The objective was a lattice parameter c of 7.0728 Å (tolerance 0.0200 Å) for Zn2Hg2TeSe3 (Pm), adjusted through the pressure. Runs were done in the unnamed plane-wave code with PBEsol. Only the settings 0, 2, 4 and 6 GPa were available for runs.

The search started at 0 GPa, which gave 7.2762 Å. It was known that pressure usually shortens the lattice parameters. As the current value was too high, the search moved to 4 GPa, which gave 7.0787 Å. This was within the tolerance, and the search ended after two runs.